This study searches for the biaxial strain in the (001) plane that brings the volume per atom of ZnS (zinc blende) to 20.272 Å³, to within 0.020 Å³, using CHGNet 0.3.0 calculations in the chgnet package. Only the settings -1, -0.5, 0, +0.5 and +1 % were available for the runs.

A first calculation at 0 % returns 20.210 Å³. At this point the result is too low. It is known that stretching a crystal usually gives it more volume. This points the search toward +1 %, where the value is 20.402 Å³. A straight line through the last two runs reaches the target at about +0.32 %. The nearest available setting is +0.5 %, which gives 20.282 Å³. The value is close enough to the target, and the search ends after three runs.

All runs are collected in the following table in the order in which they were carried out.

\begin{tabular}{lr}
\hline
strain (\%) & volume per atom (Å³) \\
\hline
0 & 20.210 \\
1 & 20.402 \\
0.5 & 20.282 \\
\hline
\end{tabular}